To find a crystal with a minimum direct gap of 1.78 eV within 0.07 eV among 13 crystals of space group P3m1, candidates are calculated one after another with mBJ in VASP 6.6.1. Before these calculations, the geometries were relaxed with PBEsol.

The mean atomic mass of each candidate is already known and listed below.

| candidate | mean atomic mass (u) |
|---|---|
| Al4GaInN6 | 31.38 |
| AlIn3N4 | 53.43 |
| Cd2HgTe3 | 134.70 |
| MgZnCd2S4 | 55.34 |
| MgZn4CdO6 | 41.19 |
| Si2Ge | 42.93 |
| Cd3TeSeS | 95.98 |
| Zn4Te2SeS | 78.47 |
| ZnCd7S8 | 69.30 |
| Zn2HgTeSe2 | 102.82 |
| TiSi2C3 | 23.34 |
| Zn2TeS | 72.60 |
| Al2GaAsP2 | 43.43 |

Among crystals of space group P3m1, a higher mean atomic mass mostly goes with a smaller minimum direct gap, according to earlier results. The search uses this trend to pick the next candidate.

Calculation starts with Al4GaInN6, whose minimum direct gap comes out at 2.27 eV. Since the result exceeds the target, the next choice is MgZnCd2S4, whose mean atomic mass of 55.34 u is higher. It yields 2.90 eV. Against the rule of thumb, the value for MgZnCd2S4 is further from the target than before. The mean atomic mass is therefore not all that counts, and further candidates follow. The next candidate, Zn2HgTeSe2, has a higher mean atomic mass of 102.82 u, chosen because the last result was too high. Its result is 1.12 eV. Following a straight line through the two latest results, the target lies at a mean atomic mass near 85.22 u, so Zn4Te2SeS (78.47 u), the nearest remaining candidate, is tried and gives 1.78 eV. This crystal meets the target of 1.78 eV, so the search ends after four runs.